A screen of crystals that contain silver for a chosen mean nearest-neighbour distance

This search looks among 10 crystals that contain silver for one whose mean nearest-neighbour distance equals 2.771 Å, within 0.030 Å. Candidates are calculated one after the other with PBEsol in the unnamed code.

Each candidate's mean atomic mass is already known. The table below lists these values.

```
candidate   structure  mean atomic mass (u)
NiCu2Ag          P3m1                  73.4
MnAg6O4        P6_3mc                  69.7
AlAg2BS4          I-4                  47.7
AgBiS2           R-3m                  95.2
LiTa2AgS6          R3                  66.9
GaAgSe2          P3m1                  83.9
AgHgAsO3           Cc                  71.9
CdCuAgSiS4        I-4                  55.0
Na2AgPdF6       Fm-3m                  37.4
ZnAg3Pt4       I4/mmm                 146.2
```

In earlier results for crystals that contain silver, the mean nearest-neighbour distance mostly rises with the mean atomic mass, so that a higher mean atomic mass goes with a larger mean nearest-neighbour distance. The candidates are chosen accordingly. The search begins with Na2AgPdF6, which gives 2.251 Å. The last result falls short of the target, so GaAgSe2 is calculated next, with a higher mean atomic mass of 83.9 u. It gives 2.557 Å. The result is below the target. The search therefore moves to a crystal with a higher mean atomic mass, AgBiS2 (95.2 u), which gives 2.745 Å. This crystal is the one that was looked for, so the search ends here.